For AlGaO3 (C2/m), I want the thickness of a film with (100) faces that puts the electron affinity at 4.226 eV, within 0.010 eV. The runs use PBE in Quantum ESPRESSO. I can give results for 5.2, 10.4, 15.7 and 20.9 Å only, since these are the settings at which runs are possible.

My first run is at 5.2 Å and yields 4.389 eV.

At the extreme setting used first, the computed value is too high. The remaining settings lie on a single side, and 15.7 Å is taken next. It gives 4.223 eV. This result is within the tolerance, which ends the search after two runs.